## Searching films with (11-20) faces for a given ionisation energy

Which of the 14 films with (11-20) faces has an ionisation energy of 6.37 eV, give or take 0.06 eV? I checked one candidate at a time with HSE06 calculations in VASP 6.6.1. Before these calculations, I relaxed the structures with r2SCAN.

I have listed the band gap for every candidate below, as known from earlier calculations.

| candidate | crystal structure | film | band gap (eV) |
|---|---|---|---|
| CdHgTeS(11-20) | P3m1 | 4.4 Å | 2.66 |
| NaYbS2(11-20) | R-3m | 7.7 Å | 3.59 |
| BaSrO2(11-20) | P-6m2 | 3.6 Å | 1.64 |
| RbSrCO3F(11-20) | P-6m2 | 10.5 Å | 5.12 |
| HgSe(11-20) | wurtzite | 8.9 Å | 1.54 |
| ZnHgSe2(11-20) | R3m | 10.4 Å | 1.71 |
| Al3SbAs2(11-20) | P3m1 | 4.1 Å | 2.53 |
| B5Sb2AsP2(11-20) | R3m | 6.9 Å | 1.02 |
| In2AsP(11-20) | R3m | 10.6 Å | 1.53 |
| GaInAs2(11-20) | R3m | 4.2 Å | 2.32 |
| MgTe(11-20) | wurtzite | 11.5 Å | 3.44 |
| In5Sb3As2(11-20) | R3m | 9.0 Å | 1.32 |
| MgZnO2(11-20) | P3m1 | 6.5 Å | 3.86 |
| Al3Ga2As5(11-20) | R3m | 4.0 Å | 2.52 |

Among films with (11-20) faces, a larger band gap has mostly gone with a higher ionisation energy in earlier results. That steered which candidate I picked next. Starting with ZnHgSe2(11-20), I got an ionisation energy of 6.02 eV. With the result too low, GaInAs2(11-20) came next because of its larger band gap (2.32 eV). It gave 5.60 eV. For GaInAs2(11-20) the result went the opposite way from what the band gap suggested, so the band gap is not the only factor. Since the result was too low, I moved to a crystal with a larger band gap, MgTe(11-20) (3.44 eV), and got 6.39 eV. This one fits, and the search ended after three runs.